Using r2SCAN in the unnamed plane-wave code, we calculate the shear modulus of 15 crystals that contain gallium one by one until a value of 37 GPa, within 3 GPa, turns up. From earlier calculations, the formation energy of each candidate is already known:

```
candidate       structure  formation energy (eV/atom)
GaInSe3          P6_3/mmc                       -0.51
Ga2AsP              P-4m2                       -0.48
Ga4PN3              P-43m                       -0.39
Ba2GaSbO6          P4/mmm                       -2.39
GaInAg2S4             I-4                       -0.62
GaSb          zinc blende                       -0.23
YGa2N3              P-3m1                       -0.63
ScGaO3             P6_3cm                       -2.98
YTiGa              P4/nmm                       -0.49
Ga3InN4              P3m1                       -0.45
GaIn2Sb3             Imm2                       -0.23
GaIn3Sb2P2           Cmm2                       -0.26
AlGaBN3              P3m1                       -0.86
Sr2GaSbO6          P4/mmm                       -2.43
Al2GaInB2Sb6           C2                        0.12
```

For crystals that contain gallium, earlier results show that the shear modulus is mostly lower where the formation energy is higher. We let this guide the search. We start with Sr2GaSbO6. Its shear modulus comes out as 106 GPa. The last value is too high. A higher formation energy points to Ga2AsP, at -0.48 eV/atom, which gives 53 GPa. From the last two results, a linear estimate places the target at a formation energy of about 0.11 eV/atom. Among the candidates left, Al2GaInB2Sb6 with 0.12 eV/atom is nearest. It gives 36 GPa. This is the crystal we were looking for, so the search ends here.